### Screening crystals that contain indium by formation energy

I looked for one of 10 crystals that contain indium with a formation energy of -0.50 eV/atom within 0.09 eV/atom, calculating the candidates one by one with LDA in CP2K. Earlier calculations already give us the volume per atom for every candidate, listed here:

| candidate | structure | volume per atom (Å³) |
|---|---|---|
| AlIn3O6 | R3 | 11.3 |
| Y2GaInO6 | P-6m2 | 12.9 |
| Al3GaInP5 | R3m | 20.9 |
| InBi | Immm | 28.3 |
| GaIn2SbP2 | Imm2 | 25.7 |
| Ga3In2As4P | R3m | 23.8 |
| Y6ScInN8 | C2/m | 13.4 |
| Ga5InSb3P3 | Cm | 24.4 |
| InBSb2 | P-4m2 | 24.8 |
| InCuSeS | Pmm2 | 21.9 |

Past results for crystals that contain indium show the volume per atom and formation energy rising together for the most part, with a larger volume per atom generally meaning a higher formation energy. That shaped the order of the search.

The search began with Ga5InSb3P3, giving -0.19 eV/atom.

Too high, so I moved to a crystal with a smaller volume per atom, namely InCuSeS (21.9 Å³), which gave -0.52 eV/atom.

So this is the crystal in question, and the search ended after two runs.